Calculations with PBE, performed in VASP 6.6.1, were used to establish at which strain along [001] under uniaxial stress the density of Ba2MgWO6 (Fm-3m) came to 7.114 g/cm³ within a tolerance of 0.006 g/cm³. Runs were possible only at the following settings: -4.5, -3, -1.5 and 0 %.

The initial setting was 0 %, for which 7.037 g/cm³ was obtained.
The current value was too low, and because stretching a crystal usually lowers its density, the search turned to the side this implied. At -1.5 % the result was 7.076 g/cm³.
Drawing a straight line through the two most recent results gave an estimate of about -3.0 %. At -3 %, the nearest setting available, the value was 7.114 g/cm³.
This value satisfied the tolerance set for the target, and the search finished after three runs in total.